Here we search for a density of 8.09 g/cm³, within 0.20 g/cm³, among 12 crystals of space group I4mm. Candidates are calculated one at a time with SevenNet-l3i5 in SevenNet. Each candidate comes with a known mean atomic mass, shown in this table.

| candidate | mean atomic mass (u) |
|---|---|
| WSiO5 | 41.7 |
| Zr2NbCN2 | 52.6 |
| Al4CoNiRh2 | 53.9 |
| SnPbTeO2 | 97.1 |
| CoNiRuSi6 | 43.0 |
| WSiGe | 94.9 |
| WSnO5 | 54.6 |
| Zr2HfNb2N5 | 61.7 |
| CsLaIrO4 | 75.4 |
| WGeO5 | 48.1 |
| BaNb2Al2Pb3O12 | 59.5 |
| HfNb2V2N5 | 53.6 |

For crystals of space group I4mm, a higher mean atomic mass mostly goes with a higher density, according to earlier results. This helps us decide which candidate to try.

We start with WSnO5. Its density is 4.71 g/cm³.

Since we are below the target, we move to a higher mean atomic mass and try SnPbTeO2, with a mean atomic mass of 97.1 u. This gives 8.08 g/cm³.

The calculation for SnPbTeO2 gives 8.08 g/cm³, which meets the target. We needed two runs.